Choosing among crystals that contain phosphorus by their densities

Among 11 crystals that contain phosphorus, we look for one with a density within 0.1 g/cm³ of 5.4 g/cm³. Calculations with PBE in VASP 6.6.1 are run for one candidate at a time.

We already know the mean atomic mass of each candidate. The values are these:

```
candidate	mean atomic mass (u)
AlInTl2B4Sb4P4 (P1)	75.3
Li2P (Pnnm)	15.0
Sc4BP3 (P-3m1)	35.4
Ca3AsP (Pm-3m)	45.2
Al4BSbP2 (P-42m)	37.8
B2P3 (Pm-3m)	22.9
BaMgPF (P4/nmm)	52.9
Ga4AsP3 (P1)	55.8
AlBSb3P2 (P4/mmm)	66.4
AlB3P4 (Cm)	22.9
Ga2PN (Pmmm)	46.1
```

For crystals that contain phosphorus, earlier results show that mean atomic mass and density mostly rise together: a higher mean atomic mass usually means a higher density. The choice follows from this.

1. The search starts with AlB3P4, which gives 2.7 g/cm³.
2. To bring the value up, we pick a crystal whose mean atomic mass is higher: AlBSb3P2, at 66.4 u. The result is 5.0 g/cm³.
3. From a straight line through the two latest results, we expect the target near a mean atomic mass of 74.0 u. The nearest remaining candidate is AlInTl2B4Sb4P4, with 75.3 u, which gives 5.4 g/cm³.

This meets the target: AlInTl2B4Sb4P4 gives 5.4 g/cm³, close enough to 5.4 g/cm³.